I am searching 9 crystals that contain aluminium for a longitudinal speed of sound of 3.9 km/s, within 0.1 km/s, calculating one candidate at a time with PBE in GPAW 26.7.0. I collected the mean nearest-neighbour distance of the candidates from earlier calculations:

```
candidate     structure  mean nearest-neighbour distance (Å)
AlP         zinc blende                                2.387
TaAl3            I4/mmm                                2.730
Al2SbAs            P3m1                                2.544
NbAl               Cmmm                                2.822
ZnAl4CdO8         F-43m                                1.961
AlGaAu     half-Heusler                                2.648
LuAl3        Cu3Au type                                2.964
Sc2AlN3          I4/mmm                                2.105
AlBSbAs            P3m1                                2.255
```

Among crystals that contain aluminium, a larger mean nearest-neighbour distance has mostly gone with a lower longitudinal speed of sound in earlier results, so I let that guide the choice.

For ZnAl4CdO8, the first candidate, the result is 7.8 km/s. That is too high, so next is a crystal with a larger mean nearest-neighbour distance: AlGaAu, at 2.648 Å. It gives 3.8 km/s. That matches 3.9 km/s within tolerance, so I have my crystal.